Which crystal has a change in volume per atom of -4.050 %, within 0.200 %? There are 9 boron-doped crystals to choose from. We calculate the change in volume per atom for one at a time, with MACE-MPA-0 in MACE 0.3.16. Each candidate's distance to the site's neighbours is known from earlier calculations and is shown in the table.

```
candidate   crystal structure                     defect  mean distance to neighbours (Å)
TiSiO4                   P321  B-doped, cell of 36 atoms                            1.467
SiGe5N8                  R-3m  B-doped, cell of 28 atoms                            1.745
HfTiC2                   R-3m  B-doped, cell of 28 atoms                            2.313
Zn2SiGeP4                 I-4  B-doped, cell of 32 atoms                            2.049
SiC                      P3m1  B-doped, cell of 40 atoms                            1.921
Ti4CN                   I-4m2  B-doped, cell of 30 atoms                            2.154
Si3GeSn2C4                R3m  B-doped, cell of 30 atoms                            1.909
ZrTi4N5                  R-3m  B-doped, cell of 40 atoms                            2.169
SiGe2Pb                 P-4m2  B-doped, cell of 32 atoms                            2.122
```

Earlier results for boron-doped crystals show that those with a larger distance to the site's neighbours mostly have a larger change in volume per atom. We use this to choose the next candidate. We start with B-doped HfTiC2. The result is 0.991 %. The value exceeds the target. Next is B-doped SiGe5N8, with a smaller distance to the site's neighbours, namely 1.745 Å. The calculation gives -4.167 %. This matches the target of -4.050 %, so this crystal is the answer.